What pressure brings the band gap of Sr2HfTiO6 (P4/mmm) to 1.818 eV, within 0.005 eV? This was settled by calculations with optB88-vdW, using VASP 6.6.1. All structures used here had first been relaxed with PBE. The settings at which runs are possible are limited to 0, 1.5, 3, 4.5 and 6 GPa.

A value of 1.791 eV was obtained from the first run, at 0 GPa. Since the first run already used an extreme setting and its value came out too low, the search could only continue in one direction. The next run was made at 3 GPa, which gave 1.840 eV.

By a linear estimate through the last two runs, about 1.7 GPa would be needed. At 1.5 GPa, the nearest setting available, 1.816 eV was obtained. The tolerance is met by this value, so the search was concluded.